Which of 12 crystals that contain bismuth has a formation energy of −1.1273 eV/atom, within 0.0600 eV/atom? Candidates are calculated one at a time with MACE-MPA-0 in MACE. Previous calculations give these mean nearest-neighbour distances for the candidates.

| candidate | mean nearest-neighbour distance (Å) |
|---|---|
| GaInBi2O6 (R3) | 2.124 |
| TaBiO4 (C2/c) | 2.003 |
| LaBiTe2O (P4/nmm) | 2.765 |
| SrFeSnBi (I4/mmm) | 2.974 |
| BaSrMg4Bi4 (P-3m1) | 3.076 |
| Ni2AuBi (F-43m) | 2.815 |
| NiPdBi2 (P-3m1) | 2.749 |
| BaRu2Bi2 (I4/mmm) | 2.854 |
| PtBiTe (P2_13) | 2.793 |
| Al3In3Bi2SbAs3 (Cm) | 2.656 |
| NaAu4Bi2 (R-3m) | 2.954 |
| KPb2BiO6 (I-42m) | 2.279 |

Earlier results for crystals that contain bismuth show that those with a larger mean nearest-neighbour distance mostly have a higher formation energy. This guides the choice among the candidates.

1. TaBiO4 is calculated first and gives −2.3952 eV/atom.
2. Since this falls short, a candidate with a larger mean nearest-neighbour distance is chosen: Al3In3Bi2SbAs3 (2.656 Å), which returns −0.0821 eV/atom.
3. The two most recent results, joined by a straight line, point to a mean nearest-neighbour distance of roughly 2.361 Å. KPb2BiO6, with 2.279 Å, is the nearest remaining candidate, and its calculation gave −1.1422 eV/atom.

This is the crystal we were looking for, so the search stops here.